**Adjusting strain along [1-100] under uniaxial stress to reach a set density for Ta2VN3 (P-6)**

For Ta2VN3 (P-6), the strain along [1-100] under uniaxial stress giving a density of 11.93 g/cm³ within 0.01 g/cm³ is sought by calculation (PBEsol, VASP). Runs can be set up at -0.8, 0, +0.8 and +1.6 %. Intermediate settings are not possible.

Run 1, at 0 %, gives 11.97 g/cm³. With the value too high, +0.8 % is taken next, since stretching a crystal usually lowers its density. Obtained: 11.92 g/cm³. That meets the target 11.93 g/cm³ within tolerance. Search stopped after two runs.